At which biaxial strain in the (111) plane does the mean nearest-neighbour distance of FeSi (P2_13) reach 2.289 Å, within 0.001 Å? SevenNet-l3i5 calculations in SevenNet answer this. Runs can be done only at -2, -1, 0, +1 and +2 %.

Starting point: 0 %, giving 2.284 Å.

So far the result is too low, and stretching a crystal usually moves its atoms apart. The search therefore moves to +1 % and obtains 2.286 Å.

A straight line through the last two results points to roughly +2.5 %. We take +2 %, the nearest setting available, and get 2.289 Å.

That meets the target 2.289 Å within the tolerance. Search complete after three runs.

The table lists all runs described above in the order in which they were made.

| strain (%) | mean nearest-neighbour distance (Å) |
|---|---|
| 0 | 2.284 |
| 1 | 2.286 |
| 2 | 2.289 |